The question here is which biaxial strain in the (001) plane sets the minimum direct gap of MgZnF4 (P-42_1m) to 4.79 eV, within 0.01 eV, and we answer it with PBE calculations in VASP 6.6.1. Only the settings 0, +1, +2 and +3 % are open to calculation.

Our first run uses +1 % and returns 4.92 eV.

This lies above the target, and a single run does not show which way to go, so we make a second run at +3 %, which gives 4.79 eV.

This lies within the tolerance of the target, so the search ends.